**Matching a wanted ionisation energy within a set of films that contain sulfur**

The question was which of 9 films that contain sulfur had an ionisation energy of 5.17 eV, within 0.05 eV. The ionisation energy was calculated with PBEsol in VASP, one candidate at a time.

Previous calculations supplied the band gap of all candidates, which are set out in the following table.

| candidate | crystal structure | film | band gap (eV) |
|---|---|---|---|
| Te8S(100) | C2 | 14.7 Å | 0.50 |
| Hg5SeS4(100) | I-4m2 | 8.4 Å | 0.65 |
| Pb4TeSe2S(110) | P4mm | 9.2 Å | 0.47 |
| CaMgS2(11-20) | R-3m | 7.7 Å | 2.30 |
| ZnCd4Se2S3(100) | Imm2 | 6.2 Å | 1.75 |
| CuSbS2(100) | Pnma | 12.0 Å | 0.26 |
| Zn2Cd2TeS3(11-20) | – | 8 Å, Te at the surface | 2.16 |
| ZrSnS4(110) | Imma | 5.1 Å | 1.16 |
| ZrHfS4(010) | P2_1/m | 7.5 Å | 1.12 |

Previous results had indicated that, among films that contain sulfur, a larger band gap usually meant a higher ionisation energy, and candidates were chosen with this in view. Starting with Zn2Cd2TeS3(11-20), the calculation gave 5.83 eV. As the value was above the target, ZrHfS4(010) was calculated next, having a smaller band gap, 1.12 eV. It gave 5.60 eV. Too high a value led to Te8S(100), whose band gap of 0.50 eV was smaller. The calculation gave 4.70 eV. A straight line through the last two results put the target at a band gap of about 0.82 eV. Of the candidates left, Hg5SeS4(100) came nearest, at 0.65 eV, and it gave 5.45 eV. At this stage the search was ended, having found no crystal that met the requirement. The guiding rule, applied to the results so far, called for a band gap between 0.50 eV and 0.65 eV. The untried candidates were examined and none lay within those bounds. Hg5SeS4(100) had given the nearest result, with 5.45 eV.